# A search over biaxial strain in the (111) plane for a target volume per atom in Li3ClO (Pm-3m)

The question is at which biaxial strain in the (111) plane the volume per atom of Li3ClO (Pm-3m) reaches 11.47 Å³, within 0.02 Å³. We answer it with PBEsol calculations in VASP 6.6.1. Each run must use one of the settings 0, +0.75, +1.5 and +2.25 %. Other settings are not available.

We begin with 0 %, which yields 11.34 Å³. Known from physics: stretching a crystal usually gives it more volume. With the current value too low, the search moves to +0.75 % and obtains 11.47 Å³. This lies within the tolerance around the target of 11.47 Å³, so the search ends after two runs.